Among 11 crystals of space group I4_1md that contain germanium, which has a volume per atom of 21.126 Å³? We accept a deviation of 0.500 Å³. The volume per atom comes from SevenNet-l3i5 calculations in SevenNet, one candidate at a time.

The candidates and their known mean atomic mass are as follows.

```
candidate  mean atomic mass (u)
GeSnO4                       43
LaIrGe                      135
LaAlGe                       80
SiGeO4                       27
SmAlGe                       83
CeAlGe                       80
YAlGe                        63
HfGeO4                       53
LaPtGe                      136
NdAlGe                       81
LaGaGe                       94
```

A guide for crystals of space group I4_1md that contain germanium: when the mean atomic mass is higher, the volume per atom is mostly larger. Earlier results show this. The first candidate is LaPtGe. Its volume per atom comes out as 23.380 Å³. The value is too high. Next comes LaIrGe, whose mean atomic mass is lower, at 135 u. It gives 23.156 Å³. This lies above the target. We move to a lower mean atomic mass and pick LaGaGe (94 u). It gives 23.612 Å³. The result for LaGaGe went the wrong way. The mean atomic mass does not fully control the result. The search continues. Since the value is too high, the next candidate has a lower mean atomic mass. That is LaAlGe, with 80 u. Its result is 23.671 Å³. The rule of thumb failed for LaAlGe. Its result is further from the target, so mean atomic mass is not the whole story. The search continues. We need to come down, so we choose YAlGe, whose mean atomic mass is lower, at 63 u. This gives 21.142 Å³. This is the crystal we looked for.